**Ti5SnN6 (C2/m): finding the biaxial strain in the (001) plane for a given volume per atom**

Search for the biaxial strain in the (001) plane that brings the volume per atom of Ti5SnN6 (C2/m) to 10.44 Å³, within 0.03 Å³. The values are calculated with PBE in the unnamed code. The calculations can be done at 0, +1.5, +3 and +4.5 % and at no other setting.

The first run is at 0 %. It gives 10.23 Å³.

Because stretching a crystal usually gives it more volume and the current value is too low, the next setting to try is +1.5 %. This yields 10.43 Å³.

That meets the tolerance, and the search stops after two runs.